The share of Ge replaced by Sn at which the mean nearest-neighbour distance of SiGe3 (R3m) reaches 2.689 Å, within 0.010 Å, was sought by calculations at the SevenNet-l3i5 level with SevenNet. No runs can be carried out except at 0, 33.3, 66.7, 83.3 and 100 %.

The search was started at 66.7 %. The result was 2.615 Å. With the value below the target and only one run available, a second point was required. At 83.3 %, 2.649 Å was obtained. The previous change proved too small. Proceeding in the same direction, a run at 100 % was carried out and yielded 2.686 Å. The target of 2.689 Å is thus met within the tolerance, and the search is ended after three runs.